Identifying a crystal with a specified electron affinity among films that contain mercury

The aim was to find which of 10 films that contain mercury has an electron affinity of 4.05 eV, within 0.03 eV. Candidates were calculated one after another using PBE in VASP.

Earlier calculations provide the band gap for every candidate. These values are given in the following table.

| candidate | crystal structure | film | band gap (eV) |
|---|---|---|---|
| TiHgN2(11-20) | P3m1 | 6.9 Å | 1.44 |
| HgTe(110) | zinc blende | 7.1 Å | 0.70 |
| ZnCd2Hg2Te5(11-20) | R3m | 6.9 Å | 1.10 |
| Cd3Hg3Te2S4(11-20) | – | 7 Å, S at the surface | 0.60 |
| CdHgS2(11-20) | P3m1 | 4.2 Å | 1.87 |
| HgGeAsN(11-20) | P3m1 | 7.7 Å | 0.94 |
| Cd4HgS5(11-20) | R3m | 6.3 Å | 1.52 |
| Hg2As3I(001) | C2/c | 4.2 Å | 1.25 |
| ZnHgBiBr(11-20) | P3m1 | 4.7 Å | 1.31 |
| MgHgS2(11-20) | R3m | 4.1 Å | 2.48 |

The search is guided by a trend seen in earlier results for films that contain mercury. In these, a larger band gap is mostly accompanied by a smaller electron affinity.

The first calculation, for TiHgN2(11-20), gave 3.12 eV. With the result below the target, we turned to Cd3Hg3Te2S4(11-20), whose band gap of 0.60 eV is smaller. It yielded 4.99 eV. With the result above the target, we turned to ZnHgBiBr(11-20), whose band gap of 1.31 eV is larger. It yielded 3.76 eV. From the last two results, a linear estimate puts the target at a band gap of roughly 1.14 eV. Among those left, ZnCd2Hg2Te5(11-20) is nearest with 1.10 eV. It yielded 4.05 eV. It is therefore the crystal that was looked for. The search required four runs.